At which biaxial strain in the (11-20) plane does the mean nearest-neighbour distance of NbSi2C3 (P3m1) come to 1.890 Å, within 0.002 Å? This is determined with LDA in VASP. The accessible settings are limited to -3.6, -2.4, -1.2 and 0 %.

The calculation at 0 % comes first and gives 1.921 Å.

-2.4 % is chosen next because the value is too high and stretching a crystal usually moves its atoms apart. It gives 1.891 Å.

This is within tolerance of the target, and the search ends.